**A target volume per atom among crystals that contain selenium**

Target: a volume per atom of 24.5 Å³, within 0.5 Å³, among 10 crystals that contain selenium. Each candidate is calculated in turn using PBE+D3(BJ) in GPAW. The table gives the known mean atomic mass for every candidate.

| candidate | mean atomic mass (u) |
|---|---|
| Bi4Se3S3 (C2/m) | 116.90 |
| W2Mo2TeSe7 (Pm) | 103.33 |
| SiSe2 (P6_3/mmc) | 62.01 |
| BiSbSe2I2 (P2_1/m) | 123.75 |
| WSeS (P-6m2) | 98.29 |
| W3Se2S4 (Cm) | 93.08 |
| Bi2Sb4Te6Se3 (C2/m) | 127.17 |
| BiSbTe2Se (P2_1/m) | 132.98 |
| Nb3SnSe2S6 (Pm) | 62.31 |
| ReMo3SeS7 (P3m1) | 64.79 |

Earlier results suggest that, within crystals that contain selenium, the volume per atom is mostly larger where the mean atomic mass is higher. This informs the next choice.

A first calculation, for BiSbSe2I2, gives 31.4 Å³.

Above target. Next is W3Se2S4, whose mean atomic mass is lower, at 93.08 u. It returns 18.1 Å³.

The straight line through the two latest results meets the target at a mean atomic mass near 107.84 u. The next candidate, W2Mo2TeSe7 (103.33 u), returns 20.3 Å³.

The last result is too low, so a crystal with a higher mean atomic mass comes next: Bi4Se3S3, at 116.90 u. It gives 26.9 Å³.

Search closed without a match. On the results so far and the rule guiding the search, the wanted crystal should have a mean atomic mass between 103.33 u and 116.90 u, but none of the untried candidates falls within that range. The nearest result was that of Bi4Se3S3, at 26.9 Å³.